Target: a volume per atom of 8.65 Å³ for B6P (R-3m), within 0.01 Å³, reached by adjusting the pressure. Each run is an r2SCAN calculation in VASP 6.6.1. Runs are restricted to the settings 0, 1.5, 3 and 6 GPa.

The search begins at 0 GPa, which gives 8.72 Å³.

So far the result is too high. It is known that pressure lowers the volume per atom. The next setting was therefore 3 GPa, which gave 8.59 Å³.

A straight line through the last two runs reaches the target at about 1.6 GPa. The nearest available setting, 1.5 GPa, gives 8.65 Å³.

The target of 8.65 Å³ is met within the tolerance. The search is complete after three runs.

The runs are collected in the following table, in the order in which they were carried out.

```
pressure (GPa)	volume per atom (Å³)
0	8.72
3	8.59
1.5	8.65
```